### Matching a wanted mean nearest-neighbour distance within crystals that contain zinc

Here the goal is a mean nearest-neighbour distance of 1.993 Å, to within 0.020 Å, among 13 crystals that contain zinc. I did the calculations one by one with SevenNet-0+D3(BJ) in SevenNet.

For each candidate I already had the mean atomic mass, shown in this table.

| candidate | structure | mean atomic mass (u) |
|---|---|---|
| ZnGaTlO4 | R3m | 57.6 |
| ZnBe3Te4 | P-43m | 75.4 |
| Zn2SiO4 | I-42d | 31.8 |
| Mg2Zn3Cd2O7 | R3m | 41.5 |
| ZnAl2Se2S2 | Cmm2 | 48.8 |
| Zn2CdO3 | Cmc2_1 | 48.5 |
| ZnCdO2 | P3m1 | 52.4 |
| ZnHg2Se3 | C2 | 117.2 |
| ZnCd2Se3 | Imm2 | 87.9 |
| ZnSnP2 | Aem2 | 61.5 |
| Zn2Cd3Sn3O8 | C2 | 59.5 |
| SrZnNF | P4/nmm | 46.5 |
| TiZn2SnO6 | R3 | 39.3 |

In earlier results for crystals that contain zinc, the ones with a higher mean atomic mass mostly had a larger mean nearest-neighbour distance, which is what I used here.

I began with ZnAl2Se2S2. Its mean nearest-neighbour distance comes out at 2.322 Å.

Since the value is too high, the next choice is Zn2SiO4, whose mean atomic mass is lower at 31.8 u. The result is 1.743 Å.

Linearly, the last two results point to a mean atomic mass of about 39.1 u. The nearest remaining crystal is TiZn2SnO6 with 39.3 u. It comes out at 1.972 Å.

A linear estimate from the last two results gives a mean atomic mass of roughly 40.0 u, so I went with Mg2Zn3Cd2O7 (41.5 u), the closest left, and got 2.007 Å.

That matches 1.993 Å, so this is the crystal I was after, found in four runs.